We search 12 crystals of three elements for one with a band gap of 4.2 eV, within 0.2 eV, and calculate the band gap with LDA in ABINIT for one candidate at a time. We relax the crystal structures with PBEsol before these calculations. For every candidate, the mean atomic mass is known in advance. The table lists it.

```
candidate     structure  mean atomic mass (u)
B4PN3             P-43m                    15
InAlN2            I-42d                    42
TiSi2O6              C2                    22
HfSnO4             R-3m                    60
ZrHfO4             Pmmn                    56
YScAg2           P4/mmm                    87
AlB2N3             P3m1                    15
NiMoSi     half-Heusler                    61
LiAlO2              R3m                    16
CdHgO2           P4/mmm                    86
Ga2CuO4          spinel                    38
MnGa2O4          spinel                    37
```

Earlier results for crystals of three elements show that those with a higher mean atomic mass mostly have a smaller band gap, and this guides the choice.

The search begins with YScAg2. Its band gap is 0.0 eV. To bring the value up, we take TiSi2O6, a crystal with a lower mean atomic mass of 22 u. The result is 4.3 eV. The result identifies this crystal as the one sought, which completes the search.